In this example we search for a value of the pressure. At that value, the density of AlInSbAs (R3m) should be 5.098 g/cm³, give or take 0.009 g/cm³. We use PET-OMAD-S in UPET for every run. Only the following settings can be chosen for a run: 0, 0.5, 1 and 2 GPa.

Let us start with 0 GPa. The result is 4.916 g/cm³.

The current value is too low. Here the physics helps, since pressure raises the density. The next setting is therefore 0.5 GPa. It gives 4.963 g/cm³.

A straight line through the two latest points crosses the target at roughly 1.94 GPa. So we go to 2 GPa, the nearest setting. This gives 5.093 g/cm³.

This result is within the tolerance. No more runs are needed.

The table below lists every run described above, in the order in which it was made.

```
pressure (GPa)	density (g/cm³)
0	4.916
0.5	4.963
2	5.093
```